# Target effective electron mass within crystals of three elements

Candidates are calculated one after another until one has an effective electron mass of 0.49 mₑ, within 0.02 mₑ. The pool holds 15 crystals of three elements. The method is PBE in SIESTA. Earlier calculations give the band gap of each candidate. The table lists these values.

```
candidate        band gap (eV)
HfGeO4 (Pc)              3.316
YCuO2 (R-3m)             2.590
Cd3HgS4 (Cm)             0.793
MgHgTe2 (P3m1)           0.521
Cd2SeS (Cm)              0.865
K2GeBr6 (Fm-3m)          0.308
Mn2SO (R-3m)             0.608
Cd5SeS4 (R3m)            0.768
YGaO3 (P3m1)             1.096
Ba2ZnO3 (C2/c)           2.801
B2PN (P3m1)              0.510
KYF4 (R-3m)              7.114
Si3GeO8 (C2)             4.337
Al5InN6 (P3m1)           1.521
K4H3Br (Pm-3m)           3.250
```

This search draws on earlier results for crystals of three elements. In those, the effective electron mass was mostly larger when the band gap was larger. The next candidate is chosen accordingly.

The first candidate is YGaO3. Its effective electron mass comes out as 0.25 mₑ. The target is higher. Hence HfGeO4 is tried, whose band gap is larger at 3.316 eV. Its value is 0.54 mₑ. If the last two results are joined by a straight line, the target corresponds to a band gap of roughly 2.933 eV. Among those not yet calculated, Ba2ZnO3 (2.801 eV) is nearest, and the result is 0.35 mₑ. The last two results, joined by a straight line, suggest a band gap of about 3.180 eV. Among those left, K4H3Br (3.250 eV) is closest, and it gives 0.50 mₑ. This crystal meets the target of 0.49 mₑ. The search ends here.